## Target mean nearest-neighbour distance for ZrHf4CN4 (R3m): a search over biaxial strain in the (0001) plane

Question: what biaxial strain in the (0001) plane gives ZrHf4CN4 (R3m) a mean nearest-neighbour distance of 2.2642 Å, within 0.0020 Å? The runs below use PBE as implemented in VASP. Runs are available at -2, -1, 0, +1 and +2 % and at no other settings.

The first run, at 0 %, gives 2.2734 Å. Result so far: too high. It is known that stretching a crystal usually moves its atoms apart, which points to -1 %. That run gives 2.2643 Å. This meets the target within the tolerance, which ends the search after two runs.